It was to be determined at which share of Ga replaced by Al the density of Ga5SbP4 (Imm2) comes to 2.8 g/cm³ within 0.1 g/cm³. Calculations were performed with VASP 6.6.1 at the PBE level. Calculations can be performed only at the following settings: 0, 20, 60, 80 and 100 %.

A first calculation was made at 80 %, yielding 3.1 g/cm³.

With the value above the target and only one run available, a second point was required. At 20 %, 4.1 g/cm³ was obtained.

Drawing a straight line through the last two points yields about 98 % for the target. The next run was therefore performed at 100 %, giving 2.8 g/cm³.

The target of 2.8 g/cm³ is thus met within the tolerance, and the search is ended after three runs.